Finding a target effective electron mass among crystals that contain arsenic

The question is which of 10 crystals that contain arsenic has an effective electron mass of 0.66 mₑ, within 0.01 mₑ. The effective electron mass is calculated for one candidate at a time with PBEsol in VASP. For reference, band gap is listed below for all candidates, taken from calculations made earlier.

```
candidate      structure  band gap (eV)
Al4In6SbAs8P          P1          0.405
AlGa4InAs5P           Cm          0.516
Al3BAs2P2           P3m1          0.584
Ga2InAs2P          I-4m2          0.358
Al7Sb6As             R3m          0.403
SiGeAs2O            P2_1          0.626
Al2In3As2P3           Cm          0.890
La2BeAs2Te         P-6m2          1.111
AlGa2In2As2P3         Cm          0.837
Al6Sb2As3P            C2          0.972
```

For crystals that contain arsenic, earlier results indicate that the effective electron mass is mostly larger when the band gap is larger. This trend was applied when selecting candidates.

First, Ga2InAs2P is tried, giving 0.03 mₑ.

With the result below the target, La2BeAs2Te is calculated next, as its band gap of 1.111 eV is larger. This yields 0.66 mₑ.

This crystal matches the target of 0.66 mₑ within the tolerance and is taken as the result of the search.